This search goes through 12 crystals of space group P4/mmm one at a time, calculating the mean nearest-neighbour distance with PBE in GPAW, until one reaches 1.9025 Å within 0.0300 Å. Known values of mean atomic mass for all candidates:

```
candidate  mean atomic mass (u)
AlTlH4                       39
VRuSi2                       52
NbVC2                        42
In2CdSiO6                    47
TiSiPb2O6                    59
TiCu                         56
CdCuO2                       52
Mn2CoNi                      57
AuPt                        196
ZrTi2PbS6                    59
HfCrFe2                      86
La2LuAlO6                    58
```

Previous results suggest that, for crystals of space group P4/mmm, the mean nearest-neighbour distance is mostly larger where the mean atomic mass is higher. Candidates are picked with this in mind.

The calculation for Mn2CoNi, the first candidate, gives 2.5008 Å. That is too high, so a crystal with a lower mean atomic mass is next: NbVC2, whose mean atomic mass is 42 u. It gives 2.1648 Å. As the result is above the target, the next candidate should have a lower mean atomic mass. AlTlH4, at 39 u, comes out at 1.9123 Å. That is the one. Three runs in all.